From 8 films that contain sulfur, find one with a surface energy of 0.624 J/m², to within 0.020 J/m². Candidates are calculated singly with LDA in VASP 6.6.1.

From earlier calculations, the candidates have the mean nearest-neighbour distances shown in the table.

| candidate | crystal structure | film | mean nearest-neighbour distance (Å) |
|---|---|---|---|
| BiSb3Te4S2(010) | Cm | 4.2 Å | 2.6174 |
| Au4S3O3(100) | C2 | 17.1 Å | 2.0888 |
| MgZn2S3(010) | Cc | 17.2 Å | 2.2970 |
| CuS(001) | Cmcm | 21.1 Å | 2.1631 |
| SeS(001) | P4/mmm | 13.7 Å | 2.5825 |
| MgSnSeS(11-20) | R3m | 7.8 Å | 2.5132 |
| ZrSnS4(110) | Imma | 10.2 Å | 2.4381 |
| HfSnS3(010) | Pnma | 3.7 Å | 2.4004 |

Guide for the choice: in earlier results for films that contain sulfur, the surface energy is mostly lower where the mean nearest-neighbour distance is larger.

First comes MgZn2S3(010). Its surface energy is 0.685 J/m². To bring the value down, ZrSnS4(110) is taken next, since its mean nearest-neighbour distance is larger (2.4381 Å). The result is 0.470 J/m². The straight line through the last two points meets the target at a mean nearest-neighbour distance near 2.3370 Å. The candidate closest to this is HfSnS3(010) (2.4004 Å): 0.525 J/m². Based on the results so far and the search rule, the mean nearest-neighbour distance of the wanted crystal should lie between 2.2970 Å and 2.4004 Å. None of the untried candidates has a value there, so the search stops without a result. The closest value, 0.685 J/m², belongs to MgZn2S3(010).